The question was which of 13 crystals of three elements had a minimum direct gap of 2.87 eV, within 0.10 eV. We calculated the minimum direct gap one candidate at a time, with PBEsol in GPAW 26.7.0 with local orbitals. The table below lists the known mean atomic mass of each candidate.

<table>
<tr><th>candidate</th><th>structure</th><th>mean atomic mass (u)</th></tr>
<tr><td>SnSiO4</td><td>Pc</td><td>35</td></tr>
<tr><td>ZrCoBi</td><td>half-Heusler</td><td>120</td></tr>
<tr><td>ZrTiO4</td><td>I4_1/a</td><td>34</td></tr>
<tr><td>Al2InAs3</td><td>Imm2</td><td>66</td></tr>
<tr><td>ZrHfO4</td><td>Cmmm</td><td>56</td></tr>
<tr><td>ScInO3</td><td>C2/m</td><td>42</td></tr>
<tr><td>InCuBr4</td><td>R-3m</td><td>83</td></tr>
<tr><td>AlNO4</td><td>P2_1</td><td>17</td></tr>
<tr><td>HfSiO4</td><td>C2/c</td><td>45</td></tr>
<tr><td>Cu2ICl</td><td>P3m1</td><td>72</td></tr>
<tr><td>MgZnSe2</td><td>Pmn2_1</td><td>62</td></tr>
<tr><td>ZrSi3O8</td><td>C2/m</td><td>25</td></tr>
<tr><td>HfSn3O8</td><td>Pmmm</td><td>55</td></tr>
</table>

Earlier results for crystals of three elements showed a pattern. Those with a higher mean atomic mass mostly had a smaller minimum direct gap. This guided the choice.

A first calculation on ZrCoBi gave a minimum direct gap of 1.60 eV.

This was too low. We picked InCuBr4, with a lower mean atomic mass of 83 u. The result was 0.79 eV.

This time the rule of thumb failed. InCuBr4 was further from the target. So mean atomic mass was not all that counted, and we continued. Since the result is too low, the next candidate has a lower mean atomic mass. ScInO3, with 42 u, gives 2.89 eV.

This crystal met the target of 2.87 eV. The search ended.